The question for this entry: at which biaxial strain in the (0001) plane does the in-plane stress of Zr2CdHgS6 (R32) reach 1.1 GPa, within 0.2 GPa? We answer it with PBEsol calculations in VASP. Runs are possible only at -1.6, -0.8, +0.8 and +1.6 %.

A first calculation at -0.8 % yields -1.2 GPa. Our last value was too low, and since more stretching needs more tensile stress, we know where to look next. The run at +0.8 % gives 1.2 GPa. The result lies within the tolerance, and we stop the search at this point. Interpolation between our runs puts the exact value of 1.1 GPa at roughly +0.733 %.